Target volume per atom search across crystals of three elements

We search 10 crystals of three elements for one with a volume per atom of 12.2 Å³, give or take 0.3 Å³, running PBE in VASP for one candidate at a time. The mean atomic mass is already known for every candidate:

```
candidate	structure	mean atomic mass (u)
HfNbN2	P3m1	75
ZrV3Si4	Pmm2	45
Ni2WSi3	Pmc2_1	64
YbMnO2	R-3m	65
Tb2Mn3Ge5	Ibam	85
Ru8Si7Ge	R3	67
ScTaO4	P2_1/c	48
Er2Cr3Cu	Cmmm	92
Co2Rh2Pb5	Fmmm	151
TiCoGe2	P4/mmm	63
```

The choice follows a trend from earlier results: in crystals of three elements, the mean atomic mass and volume per atom mostly rise together, so a higher mean atomic mass points to a larger volume per atom.

Ru8Si7Ge goes first, with a volume per atom of 13.4 Å³. That is too high, so we move to a crystal with a lower mean atomic mass: ScTaO4, at 48 u. It gives 12.0 Å³. This crystal fits 12.2 Å³, so the search closes after two runs.